Progress on adjusting strain along [100] under uniaxial stress to bring the density of Ta2O5 (C2/m) to a target value

For Ta2O5 (C2/m), the task is to tune the strain along [100] under uniaxial stress until the density is 5.825 g/cm³, within 0.010 g/cm³. Each setting is calculated with PBEsol in VASP 6.6.1. Only the settings -2.4, -1.2, 0, +1.2 and +2.4 % are available for runs.

The search begins at 0 %, with a result of 5.851 g/cm³.

Our current value was too high. Physics helps here: stretching a crystal usually lowers its density. That fixes the side of the next setting, +2.4 %, and the run there gave 5.731 g/cm³.

We now know the target falls between 0 % and +2.4 %. The run at +1.2 %, inside that range, gives 5.789 g/cm³.

The search ends without a match. The target, 5.825 g/cm³, falls between the results for the neighbouring settings 0 % and +1.2 %, and both lie outside the tolerance. We report 0 %, with 5.851 g/cm³, as the closest. A linear interpolation suggests the target would be reached at about +0.5 %.

The following table gives every run from this report, listed in the order in which it was done.

```
strain (%)	density (g/cm³)
0	5.851
2.4	5.731
1.2	5.789
```